The aim is to find which of 11 crystals with the antifluorite structure has a longitudinal speed of sound of 5.69 km/s to within 0.08 km/s. Candidates are taken one at a time and calculated with PBEsol in Quantum ESPRESSO 7.5. For each candidate, the mean nearest-neighbour distance from earlier calculations is listed here.

| candidate | mean nearest-neighbour distance (Å) |
|---|---|
| Na2Se | 2.9361 |
| Ga2Pd | 2.5530 |
| Ir2Sb | 2.5993 |
| Al2Pd | 2.5488 |
| Na2Te | 3.1413 |
| Rb2S | 3.3101 |
| Rb2Te | 3.6507 |
| Ga2Pt | 2.5636 |
| K2Te | 3.4917 |
| Ga2Hg | 2.7641 |
| Li2Te | 2.7920 |

In crystals with the antifluorite structure, as earlier results show, the longitudinal speed of sound mostly decreases as the mean nearest-neighbour distance becomes larger. This served as our guide in the search. Our first candidate, Rb2S, gives a longitudinal speed of sound of 3.11 km/s. The last result falls short, so we go to Al2Pd, where the mean nearest-neighbour distance is smaller (2.5488 Å). The calculation gives 5.68 km/s. This is the crystal we were looking for, so the search ends here.